It is to be determined at which biaxial strain in the (0001) plane the density of HfV2SiC2 (P3m1) reaches 7.73 g/cm³, within 0.02 g/cm³. This is answered by calculations with PET-OMat-S in UPET 0.3.1. Runs are possible at the following settings only: -3.6, -2.4, -1.2 and 0 %.

The initial setting is 0 %, for which the calculation gives 7.62 g/cm³. Because stretching a crystal usually lowers its density and the current value is too low, -2.4 % is chosen for the next run. It yields 7.84 g/cm³. From a linear estimate based on the last two results, the target is expected near -1.2 %. The closest setting that can be used is -1.2 %, where 7.73 g/cm³ is obtained. With this result inside the tolerance, the search is complete after three runs.